Using r2SCAN in VASP, we calculate the effective electron mass of 14 crystals that contain zirconium one by one until one comes within 0.03 mₑ of 0.31 mₑ. Here is the band gap of each candidate, taken from earlier calculations.

```
candidate            band gap (eV)
YZrNO2 (Pmma)                 1.31
Sr2ZrHfO6 (Fm-3m)             4.08
ZrGeTe4 (Cmc2_1)              0.59
Ba3ZrTi2O9 (Cmm2)             2.60
KYZr2O6 (Amm2)                4.20
ZrHfSi2O8 (Imm2)              3.64
ZrPt2SnS8 (C2/m)              0.72
KYZr2O6 (P4/mmm)              3.26
Zr3HfSn4S16 (P2/m)            0.70
ZrGe3O8 (C2/m)                2.66
ZrSn2Pb3O9 (P4/mmm)           2.65
ZrHf2SiO8 (C222)              4.52
ZrGe3O8 (Immm)                2.30
ZrSiO4 (P321)                 5.16
```

Earlier results for crystals that contain zirconium show that those with a larger band gap mostly have a larger effective electron mass. We use that to pick the next candidate.

First up is ZrSn2Pb3O9, with an effective electron mass of 0.36 mₑ.

To bring the value down, we choose a crystal with a smaller band gap, namely ZrGe3O8 (Immm) (2.30 eV). The result is 0.29 mₑ.

This is close enough to the target of 0.31 mₑ, so the search ends with this crystal after two runs.